Goal: find the biaxial strain in the (100) plane at which the Fermi velocity of TaNbCN (P4/mmm) reaches 8.558 ×10⁵ m/s, within 0.020 ×10⁵ m/s. Calculations with r2SCAN in VASP answer this. The settings open to us are limited to -2.4, -1.2, 0, +1.2 and +2.4 %.

Starting at 0 %: 8.680 ×10⁵ m/s. The result lies above the target, so a second run at -2.4 % is needed to find the direction. It gives 9.026 ×10⁵ m/s. A linear estimate from the last two runs points to about +0.8 %. The closest available setting, +1.2 %, gives 8.626 ×10⁵ m/s.

Moving further in the same direction, to +2.4 %, gives 8.557 ×10⁵ m/s. The search ends with this run, as the result lies within the tolerance. Interpolated between runs, the point of exactly 8.558 ×10⁵ m/s lies near +2.38 %.